The in-plane stress of SiO2 (rutile) was to be brought to -8.591 GPa, within 0.900 GPa, by choice of the biaxial strain in the (100) plane. The runs used BKS in LAMMPS. No runs were possible between or beyond the listed settings, which were -1, -0.5, +0.5 and +1 %.

At -0.5 %, the first run gave -4.367 GPa. The value so far was too high. Since more stretching needs more tensile stress, the next run used -1 %, which gave -8.867 GPa. With this the target was reached within the tolerance. The search took two runs in total.